Using HSE06@PBE in GPAW, the minimum direct gap is calculated for candidates from 12 crystals of four elements in turn until one lies within 0.08 eV of 1.77 eV. The calculations use geometries relaxed earlier with PBE+D3(BJ).

Known values of mean atomic mass for all candidates are listed here.

\begin{tabular}{lr}
\hline
candidate & mean atomic mass (u) \\
\hline
GaIn3Se3S (Pm) & 85.4 \\
NbAlBr2N2 (Pm) & 51.3 \\
BiSbSe2I2 (Pmn2\_1) & 123.7 \\
W3MoTe2Se6 (P3m1) & 114.7 \\
Zr2HfSeS5 (P3m1) & 66.7 \\
InAgH4O4 (P2/m) & 29.1 \\
Ca2CdSnCl8 (P4mm) & 49.6 \\
WMoTe3S (Cm) & 115.8 \\
Al2AsPO8 (P222) & 24.0 \\
Mg2CdSn3O6 (P4mm) & 51.1 \\
Mo2TeSeS2 (Cm) & 77.1 \\
Zr2Hf2Se5S3 (P3m1) & 85.9 \\
\hline
\end{tabular}

The candidates are crystals of four elements. For such crystals of four elements, earlier results link a higher mean atomic mass with a smaller minimum direct gap in most cases. The choice relies on this link.

Starting with GaIn3Se3S, the result is 1.05 eV. Below target. Next is Mo2TeSeS2, chosen for its lower mean atomic mass (77.1 u), with the result 1.78 eV. This crystal meets the target, which ends the search.